The target is a mean nearest-neighbour distance of 2.1590 Å for Ti2CN (P-3m1), to within 0.0006 Å. The setting varied is strain along [0001] under uniaxial stress, and each run uses PBE in VASP. Runs exist for 0, +0.75, +1.5 and +2.25 % only.

A first calculation at +0.75 % returns 2.1509 Å. Given that stretching a crystal usually moves its atoms apart, and that the present result is too low, the search continues with +1.5 %. The value there is 2.1548 Å. The last two runs, joined by a straight line, point to roughly +2.31 %. +2.25 % is the closest setting available and yields 2.1588 Å. That result meets the target of 2.1590 Å within the tolerance, so no further runs are needed.